Pressure and the lattice parameter b of Si2GeSnO8 (Immm)

Calculations with PBEsol in VASP 6.6.1 are used to locate the pressure at which the lattice parameter b of Si2GeSnO8 (Immm) equals 6.1379 Å to within 0.0050 Å. Runs are available only at 0, 3, 6, 9 and 12 GPa.

The search starts at 0 GPa, where the value is 6.1525 Å. The result so far is too high. Since pressure usually shortens the lattice parameters, the next run uses 6 GPa, which gives 6.1008 Å. The last two results, joined by a straight line, point to about 1.7 GPa. We run the nearest available setting, 3 GPa, and obtain 6.1258 Å. The target of 6.1379 Å lies between the results for the neighbouring settings 0 GPa and 3 GPa, but neither is within the tolerance. The closest is 3 GPa, with 6.1258 Å. A straight line between the two results reaches the target at about 1.6 GPa.